The goal is a crystal with a change in volume per atom of -0.973 %. A deviation of up to 0.200 % is accepted. There are 13 point defects in crystals that contain bismuth to choose from. We calculate them one by one with PBE+D3(BJ) in Quantum ESPRESSO 7.5. The following table lists the distance to the site's neighbours of the candidates. All values come from earlier calculations.

| candidate | crystal structure | defect | mean distance to neighbours (Å) |
|---|---|---|---|
| BiSb5Te6 | P3m1 | 20% Ge | 2.74 |
| BiTeCl | P6_3mc | 25% Sb, +4.5% biaxial strain in the (0001) plane | 2.97 |
| BiI | C2/m | Br-doped, cell of 24 atoms | 2.94 |
| Bi3Se4 | R-3m | 25% P | 2.91 |
| BiSe | P-3m1 | 4.17% Sb | 2.92 |
| Bi3Te2Se | P3m1 | 12.5% S | 2.81 |
| BiSI | Pnma | Se-doped, cell of 24 atoms | 2.81 |
| Bi4Se3 | R-3m | Pb-doped, cell of 28 atoms | 3.04 |
| Bi2Te2Se | R-3m | 14.3% Sb, −1% biaxial strain in the (0001) plane | 3.11 |
| Bi4SeS | P-3m1 | Te-doped, cell of 36 atoms | 3.11 |
| BiSb3Te3Se3 | R3m | As-doped, cell of 30 atoms | 2.79 |
| BiSbTe2S | R3m | P-doped, cell of 35 atoms | 2.88 |
| BiSb3Te4Se2 | P1 | Br-doped, cell of 30 atoms | 3.08 |

Among point defects in crystals that contain bismuth, earlier results link a larger distance to the site's neighbours to a larger change in volume per atom in most cases. This guides the search.

Br-doped BiSb3Te4Se2 is calculated first. It gives 1.425 %. Too high. The next candidate should have a smaller distance to the site's neighbours. Bi3Se4 with 25% P, at 2.91 Å, gives -4.509 %. The last two results suggest, on a straight line, a distance to the site's neighbours of about 3.01 Å. So Pb-doped Bi4Se3 comes next, with 3.04 Å. It gives 0.097 %. By a straight line through the last two results, the target needs a distance to the site's neighbours of about 3.01 Å. We pick BiTeCl with 25% Sb, whose distance to the site's neighbours of 2.97 Å is closest. It gives -1.103 %. This is the crystal that was looked for. The search took four runs.